We look for the thickness of a film with (001) faces that gives Na3AsS4 (I-43m) a band gap of 1.77 eV, within 0.03 eV, using PBEsol calculations in VASP 6.6.1. Runs can only be set up at the following settings: 7, 10.5, 14 and 17.5 Å.

Starting at 17.5 Å, the result is 1.57 eV. Since the starting setting was an extreme one and its result came out too low, the search can only move in one direction. Trying 14 Å gives 1.65 eV. Further along the same way, at 10.5 Å, the result is 1.78 eV. The target of 1.77 eV is now met within the tolerance, and the search is complete.

All the runs from this section are collected in the following table, in the order they were carried out.

```
thickness (Å)  band gap (eV)
17.5                    1.57
14                      1.65
10.5                    1.78
```